We calculate the minimum direct gap of 11 crystals that contain oxygen one by one with r2SCAN+rVV10 in VASP until one lands within 0.1 eV of 3.3 eV. We relax all structures with PBE before these calculations.

Below, the table shows the mean atomic mass already available for all candidates.

| candidate | structure | mean atomic mass (u) |
|---|---|---|
| Zr3Hf2O10 | R-3m | 53 |
| LuGaO3 | C2/m | 59 |
| Ba2ZrTiO6 | Pmm2 | 51 |
| SrZrO3 | cubic perovskite | 45 |
| SiGeO4 | C222_1 | 27 |
| AlGaO3 | Cc | 29 |
| SiO2 | rutile | 20 |
| Mg7CdO8 | P2/m | 26 |
| MgCO3 | R-3c | 17 |
| Si3SnO8 | C2/m | 28 |
| HfSnO4 | C2/m | 60 |

Within crystals that contain oxygen, a higher mean atomic mass mostly means a smaller minimum direct gap, as earlier results show. This trend steers the selection.

1. Starting with Mg7CdO8, we obtain 3.6 eV.
2. Above target. Next comes AlGaO3, with a higher mean atomic mass (29 u), and the result is 3.6 eV.
3. The result exceeds the target. We move to a higher mean atomic mass and take SrZrO3 (45 u), which yields 4.2 eV.
4. Contrary to the guiding rule, SrZrO3 lands further from the target. The mean atomic mass does not decide the outcome alone, and we go on. To bring the value down, we pick a crystal with a higher mean atomic mass, LuGaO3 at 59 u. It gives 3.8 eV.
5. Too high. The next choice is HfSnO4, with a higher mean atomic mass of 60 u, and it returns 3.4 eV.

This crystal satisfies the target of 3.3 eV within the tolerance, and the search closes after five runs.